At what biaxial strain in the (100) plane does the density of VPt2 (Immm) reach 16.801 g/cm³, within 0.040 g/cm³? To be settled by PBE calculations in ABINIT. Possible settings for the runs: -1.2, 0, +1.2 and +2.4 % only.

First run at +2.4 %: 15.991 g/cm³. The result is too low, and stretching a crystal usually lowers its density. Moved to 0 % accordingly, which gives 16.553 g/cm³.

From a linear estimate the target lies at about -1.1 %. The run at -1.2 %, as near as is available, gives 16.811 g/cm³. That meets the target of 16.801 g/cm³ within tolerance. No further runs needed.